## Picking one of the crystals that contain sodium by its Young's modulus

Question: which of 16 crystals that contain sodium reaches a Young's modulus of 45.5 GPa, within 7.0 GPa? Candidates are taken one by one and calculated with SevenNet-0 in SevenNet 0.13.0.

The formation energy of each candidate is known from earlier calculations:

| candidate | formation energy (eV/atom) |
|---|---|
| Na2Li2TeSe (R3m) | −1.022 |
| NaLiI6O16 (P-4) | −0.643 |
| Na6BiSb (P-6m2) | −0.409 |
| NaH6SO6F (R3) | −1.160 |
| NaYBi (I4/mmm) | −0.490 |
| Na5Li3HfO6 (R3) | −1.943 |
| Na2TaNbO6 (Amm2) | −2.430 |
| CsNaBeF4 (P6_3) | −3.014 |
| Na3Ta2AgSb2O12 (R3) | −1.981 |
| NaPbO2 (P4/mmm) | −1.180 |
| NaLi3H8Cl4O4 (C2/m) | −1.408 |
| Na2Li2I2O (I4/mmm) | −1.408 |
| K2Na5AgSe4 (Cm) | −0.961 |
| NaMnFeAs2 (Cmme) | −0.272 |
| Na2Li2SeS (R3m) | −1.117 |
| Na2TaSbO6 (P2_1/c) | −2.149 |

The choice is guided by a trend seen earlier for crystals that contain sodium. Those with a higher formation energy mostly show a lower Young's modulus.

1. The first candidate is Na3Ta2AgSb2O12, with a Young's modulus of 194.6 GPa.
2. The result is too high. We move to a crystal with a higher formation energy, NaMnFeAs2 (−0.272 eV/atom), which gives 36.5 GPa.
3. Through the last two results a straight line suggests a formation energy near −0.369 eV/atom. Na6BiSb, at −0.409 eV/atom, is the nearest of the remaining candidates and gives 16.3 GPa.
4. Na6BiSb does not follow the rule of thumb: its result is further from the target. Other factors besides formation energy play a part, so we go on. Since the value lies below the target, we take NaLiI6O16, whose formation energy is lower at −0.643 eV/atom. Its result is 17.7 GPa.
5. Since the value lies below the target, we take K2Na5AgSe4, whose formation energy is lower at −0.961 eV/atom. Its result is 29.6 GPa.
6. Below the target. Next is NaH6SO6F, with a formation energy of −1.160 eV/atom, which is lower. The calculation gives 41.2 GPa.

Since this lies within the tolerance, the search ends with this crystal.